I sought the biaxial strain in the (001) plane at which the in-plane stress of LiHO (P4/nmm) comes to -0.9 GPa with a tolerance of 0.2 GPa, running LDA calculations in SIESTA at several settings. Calculations are available only at the following settings: -2, -1, +1 and +2 %.

At -2 %, the starting point, the result is -1.7 GPa.

The search has so far produced a value that is too low. As more stretching needs more tensile stress, the setting to try next is +1 %. Its result is 0.8 GPa.

From the last two runs, a linear estimate puts the target at roughly -1.0 %. At -1 %, the nearest available setting, the result is -0.8 GPa.

This meets the target of -0.9 GPa within the tolerance, which concludes the search.